Which of 11 crystals of the CsCl type has a transverse speed of sound of 2.413 km/s within 0.070 km/s? To answer this, candidates were calculated one after another using PBE as implemented in CP2K. Each candidate's mean nearest-neighbour distance is already known from earlier calculations, and the values are tabulated as follows.

```
candidate  mean nearest-neighbour distance (Å)
AlIr                                    2.6103
YHg                                     3.2326
CsI                                     4.0636
AlRh                                    2.6035
NbW                                     2.8014
LiPd                                    2.5955
AlCo                                    2.4701
WMo                                     2.7470
ScCd                                    3.0703
YZn                                     3.1059
TiCo                                    2.5697
```

Among crystals of the CsCl type, a larger mean nearest-neighbour distance has in earlier results mostly gone with a lower transverse speed of sound. The selection of candidates was guided accordingly.

The first candidate is AlRh, for which the transverse speed of sound comes out at 3.415 km/s. As the result exceeds the target, we turned to YZn, whose mean nearest-neighbour distance is larger (3.1059 Å). The calculated value is 2.412 km/s. The search thus ends with this crystal, whose value agrees with the target of 2.413 km/s within the tolerance.